In this example, the question is which of 9 films with (11-20) faces that contain phosphorus has an electron affinity of 4.43 eV, within 0.04 eV. We calculate the electron affinity for one candidate at a time, using HSE06+D3(BJ) in VASP. Before these calculations, the crystal structures had been relaxed with PBEsol. From earlier calculations we already know the band gap of each candidate. The table lists them.

| candidate | crystal structure | film | band gap (eV) |
|---|---|---|---|
| AlGaPN(11-20) | P3m1 | 5.2 Å | 1.97 |
| Zn2Si2Sb2AsP(11-20) | – | 8 Å, P at the surface | 0.93 |
| AlGaSbP(11-20) | P3m1 | 8.2 Å | 1.85 |
| In2B2SbP3(11-20) | – | 7 Å, Sb at the surface | 0.99 |
| Al2PN(11-20) | P3m1 | 3.5 Å | 3.58 |
| AlGa3As2P2(11-20) | R3m | 9.8 Å | 1.47 |
| GaInSbP(11-20) | R3m | 6.4 Å | 0.82 |
| AlTlAsP(11-20) | P3m1 | 4.1 Å | 2.36 |
| GaInAsP(11-20) | P3m1 | 8.1 Å | 2.11 |

Earlier results for films with (11-20) faces that contain phosphorus show that those with a larger band gap mostly have a smaller electron affinity. We can use this to guide the choice. To start, we calculate AlTlAsP(11-20) and obtain 3.56 eV. That falls short, so the next candidate is Zn2Si2Sb2AsP(11-20), with a smaller band gap of 0.93 eV. Its result is 4.43 eV. With 4.43 eV, Zn2Si2Sb2AsP(11-20) meets the target of 4.43 eV. The search took two runs.